**Locating a desired value of formation energy among crystals that contain ruthenium**

To find which of 13 crystals that contain ruthenium reaches a formation energy of -1.303 eV/atom to within 0.080 eV/atom, candidates were calculated in turn using PBE as implemented in the unnamed plane-wave code.

The following table lists the candidates with their previously known mean atomic masses.

```
candidate,structure,mean atomic mass (u)
InRuSn4,I4/mcm,115
Ni2Ru2Si2GeSn,Pm,71
CoPdPtRu,Pmmm,115
BaSrRu2O6,Imm2,52
NbRuO4,Cmmm,43
CoRuSi4,Pmmn,45
Ru4C,Pm-3m,83
RuWN,I-4m2,100
AlRu4Ge3,Im-3m,81
SrRuO3,cubic perovskite,47
BaRu2PbO6,Imm2,64
Al12Ni2Rh6Ir3Ru,Fmm2,72
RuMoN,I-4m2,70
```

The choice was guided by earlier results for crystals that contain ruthenium, in which a higher mean atomic mass usually accompanied a higher formation energy. The search begins with InRuSn4, which gives -0.019 eV/atom. Since the value exceeds the target, the next candidate is Al12Ni2Rh6Ir3Ru, whose mean atomic mass is lower at 72 u. Its result is -0.939 eV/atom. Drawing a straight line through the last two points suggests a mean atomic mass of roughly 55 u, and BaSrRu2O6, at 52 u, is the closest candidate left. Its value is -1.754 eV/atom. From the last two results, a linear estimate points to a mean atomic mass of about 63 u. Among the crystals not yet calculated, BaRu2PbO6 lies nearest, at 64 u, and gives -1.335 eV/atom. This crystal is therefore the one that was sought, and the search ended there.